## Which biaxial strain in the (0001) plane gives SrMg2N2 (P-3m1) the wanted volume per atom

This entry looks for the biaxial strain in the (0001) plane at which SrMg2N2 (P-3m1) has a volume per atom of 14.51 Å³, within 0.03 Å³. The runs use PET-OMAD-S in UPET. No setting other than -0.8, 0, +0.8 and +1.6 % is open for a run.

The first run, at +0.8 %, gives 14.41 Å³.

So far the result is too low. Since stretching a crystal usually gives it more volume, the search moves to +1.6 %. The value there is 14.58 Å³.

The search ends without a match. The target of 14.51 Å³ falls between the results for the neighbouring settings +0.8 % and +1.6 %. Neither result is within the tolerance. The best is +1.6 %, with 14.58 Å³. A straight line between them would reach the target at about +1.27 %.